Among 12 crystals of space group R-3m, we looked for a crystal with a volume per atom of 14.636 Å³, within 0.600 Å³. Each candidate was calculated separately with MACE-MPA-0 in MACE. Before the search, the mean atomic mass of every candidate was already known. The values are listed here.

```
candidate  mean atomic mass (u)
Mg3ZnO4                    25.3
TiOF                       27.6
Hg4SnS5                   108.1
BiSb3                     143.6
TaAl                      104.0
GaAgTe2                   108.2
CaPd4O8                    45.7
YSc2InN4                   43.7
K2ZrAl2O6                  29.0
Pd5Ge2                     96.8
FeAu4                     168.7
Zr4WSi5                    68.9
```

For crystals of space group R-3m, earlier results had shown that the mean atomic mass and the volume per atom mostly rose together, with a higher mean atomic mass giving a larger volume per atom. We relied on this when choosing. We started with Pd5Ge2, which gave 15.826 Å³. Since the value was too high, the next candidate had a lower mean atomic mass. This was Zr4WSi5, with a mean atomic mass of 68.9 u, and it gave 18.681 Å³. With Zr4WSi5, the result moved away from the target although the rule of thumb suggested otherwise, so the mean atomic mass was not the only factor at work. The search continued. Because the last result was too high, CaPd4O8, with a lower mean atomic mass of 45.7 u, was calculated next and gave 14.314 Å³. This crystal met the requirement, and no further candidates were checked.